The minimum optical phonon frequency of Ge2SnO6 (C2/c) should come to 79 cm⁻¹, within 1 cm⁻¹. The question is which biaxial strain in the (001) plane achieves this, and PET-MAD-S 1.6 calculations in UPET settle it. The calculations could be run only at -0.5, 0, +0.5 and +1 %.

The first run, at 0 %, gives 87 cm⁻¹. The value is too high. One run cannot tell us the direction, so we try +0.5 % next. The result is 84 cm⁻¹. By a linear estimate, the target lies near +1.33 %. The next run uses the closest setting, +1 %. It returns 79 cm⁻¹. It lies within the tolerance of the target. No further run is needed.